Target: a maximum zone-centre phonon frequency without LO shift of 462.64 cm⁻¹, within 20.00 cm⁻¹, from a pool of 12 crystals of space group P6_3/mmc. Each run covers one candidate, using rev-vdW-DF2 in VASP.

Earlier calculations give the volume per atom of each candidate, listed below.

```
candidate,volume per atom (Å³)
InS,26.8
WTe2,25.5
CrSe2,18.8
MoS2,17.8
InSe,30.1
HfS2,21.9
InTe,36.3
HfTe2,30.3
SnC,20.7
HfSe2,24.8
BN,8.9
MoTe2,25.3
```

The choice is guided by earlier results for crystals of space group P6_3/mmc: where the volume per atom is larger, the maximum zone-centre phonon frequency without LO shift is mostly lower.

A first run on MoTe2 yields 284.54 cm⁻¹. With the result too low, we turn to HfS2, which has a smaller volume per atom (21.9 Å³). Result: 374.35 cm⁻¹. The linear estimate from the last two results is a volume per atom of about 18.6 Å³. CrSe2, with 18.8 Å³, is nearest among those left and gives 394.38 cm⁻¹. Since the result falls short, the next pick has a smaller volume per atom: MoS2 at 17.8 Å³, yielding 461.69 cm⁻¹. This crystal is the one sought, so the search ends after four runs.